For ZrN (rock salt), the aim is a mean nearest-neighbour distance of 2.267 Å, within 0.001 Å, and the quantity to be varied is the biaxial strain in the (001) plane. The calculations were carried out at the r2SCAN level in VASP 6.6.1. Calculations are, however, available only at 0, +1, +2 and +3 %, so the answer must be drawn from these settings alone.

Starting at 0 %, one obtains 2.294 Å. At the extreme setting tried first, the value came out too high. This leaves only the settings on one side of it, and of these +1 % is the next to be tried, yielding 2.285 Å. Drawing a straight line through the two most recent results, one expects the target at roughly +3.0 %. At +3 %, the nearest available setting, the value is 2.267 Å. This agrees with the target of 2.267 Å to within the tolerance, and the search ends after three runs.